The question is at which pressure the lattice parameter b of AlGa3O6 (Cm) reaches 3.037 Å, within 0.004 Å. Calculations with PBE in SIESTA answer it. Runs are available only at 0, 2, 4 and 8 GPa.

The first setting is 0 GPa. It gives 3.064 Å. The result so far is too high. Since pressure usually shortens the lattice parameters, the next setting is 4 GPa. It gives 3.045 Å. The value moved toward the target but did not reach it. So the next run is at 8 GPa, further along. It gives 3.026 Å. No setting meets the target of 3.037 Å. It lies between the results for 4 GPa and 8 GPa, which are neighbours. Both miss the tolerance. The nearest result is 3.045 Å, from 4 GPa. Linear interpolation puts the target at about 5.7 GPa.

The table that follows summarises the runs. Their order is the order of calculation.

```
pressure (GPa),b (Å)
0,3.064
4,3.045
8,3.026
```